The question is at which pressure the volume per atom of In3Ni2Au (Cccm) comes to 18.243 Å³ to within 0.060 Å³. It is answered by calculations with SevenNet-l3i5 in SevenNet. Only the settings 0, 2.5, 5 and 7.5 GPa are available for the calculations.

An initial run at 0 GPa returns 19.466 Å³. The current result is too high. It is known that pressure lowers the volume per atom, so the search moves to 5 GPa, where the value is 18.616 Å³. Estimate (straight line through the last two runs): about 7.2 GPa. Next run at 7.5 GPa, nearest available. Result: 18.263 Å³. This meets the target of 18.243 Å³ within the tolerance, and the search stops here.